## Pressure as a handle on the mean nearest-neighbour distance of Ta2Nb2CN3 (I4/mmm)

What we want is the pressure at which Ta2Nb2CN3 (I4/mmm) has a mean nearest-neighbour distance of 2.174 Å, give or take 0.001 Å. To find it, we run PBEsol calculations in VASP. Here the choice is fixed in advance: a run is possible at 0, 2.5, 5, 7.5 and 10 GPa and at no other setting.

The first run, at 0 GPa, gives 2.184 Å.

With the value too high, and given that pressure usually brings the atoms closer together, the next setting to try is 5 GPa. It gives 2.174 Å.

That is within the tolerance, so we stop.